### Selection among crystals of 5 elements by band gap

A crystal is sought among 10 crystals of 5 elements whose band gap lies within 0.100 eV of 0.601 eV. The candidates are calculated in turn with WC, run in SIESTA.

For each candidate, the table lists the volume per atom obtained in earlier calculations.

```
candidate    structure  volume per atom (Å³)
ScAlGaBiO6          R3                 10.96
BaSrMnCoO5        Pmmm                 12.65
Li3AlGa2S5O         Cm                 15.13
KCaCO3F          P-6m2                 14.14
LiTaNbAgO6          R3                 11.48
Zr2HfTiS4O4         C2                 17.58
GaIn5SbAs4P         Cm                 28.24
Li3AlGa2SO5         P1                  9.95
BaLiAgGeSe4        I-4                 25.79
GaIn5Sb4AsP         Cm                 31.30
```

For crystals of 5 elements, earlier results suggest that a larger volume per atom usually comes with a smaller band gap, so the choice follows that trend.

The search begins with LiTaNbAgO6, and the result is 2.007 eV.

The value is too high. Moving to a larger volume per atom, we calculate Zr2HfTiS4O4, whose volume per atom is 17.58 Å³, and obtain 0.557 eV.

With a result this close to 0.601 eV, this crystal is the one looked for, and the search is complete.